Task: find which of 13 crystals of space group P-62m has a density of 9.63 g/cm³ within 0.20 g/cm³, calculating the density with PBE in VASP 6.6.1 for one candidate at a time. Already available for all candidates is the mean atomic mass:

```
candidate	mean atomic mass (u)
Ba2NaLiSb2	91.35
LaZnNi	87.66
RuMoSi	75.03
Fe2P	47.55
ZrHfMn2Si2	72.63
K5LiS3	33.18
NiPdSi	64.40
YAlPd	74.10
ZrNiCu	71.15
MgAuP	84.08
VN	32.47
YInAu	133.57
Hf6CoBi2	171.98
```

Guide: for crystals of space group P-62m, earlier results show a higher density mostly where the mean atomic mass is higher.

Fe2P comes first and yields 7.11 g/cm³. Too low, hence MgAuP, with mean atomic mass 84.08 u, which is higher. It gives 7.90 g/cm³. By a straight line through the last two results, the target lies at a mean atomic mass of about 164.08 u, so Hf6CoBi2 (171.98 u) is next: 13.27 g/cm³. The result is too high. YInAu, with the lower mean atomic mass of 133.57 u, follows and gives 9.54 g/cm³. This matches 9.63 g/cm³ within the tolerance, so this crystal is the one looked for.